**Adjusting pressure to reach a target mean nearest-neighbour distance for Sc2AlP3 (P-6m2)**

At which pressure does the mean nearest-neighbour distance of Sc2AlP3 (P-6m2) equal 2.5925 Å, within 0.0040 Å? r2SCAN calculations in VASP are used to answer this. Runs are available at 0, 2.5, 5, 7.5 and 10 GPa and at no intermediate or further settings.

The first calculation is done at 7.5 GPa and gives 2.5662 Å. It is known that pressure usually brings the atoms closer together. With the current value too low, this points to 2.5 GPa as the next setting. The run gave 2.6033 Å.

A linear estimate from the last two results gives about 4.0 GPa. The closest setting that can be used is 5 GPa, and it gives 2.5840 Å. The results for the neighbouring settings 2.5 GPa and 5 GPa enclose 2.5925 Å, but both miss it by more than the tolerance. The search therefore finds no suitable setting. The closest value is 2.5840 Å for 5 GPa, and a straight line between the two results gives about 3.9 GPa.